Our aim was to tune the biaxial strain in the (110) plane until the density of PbTe (rock salt) came within 0.008 g/cm³ of 7.850 g/cm³. All runs were done in VASP 6.6.1 with PBE. Only the settings -1.5, -1, -0.5 and 0 % were possible for the runs.

At −0.5 %, the result is 7.897 g/cm³. So far the value is too high. We know that stretching a crystal usually lowers its density, so the next step was 0 %, which gave 7.845 g/cm³. We stopped here, since this result is within the tolerance. In total the search took two runs.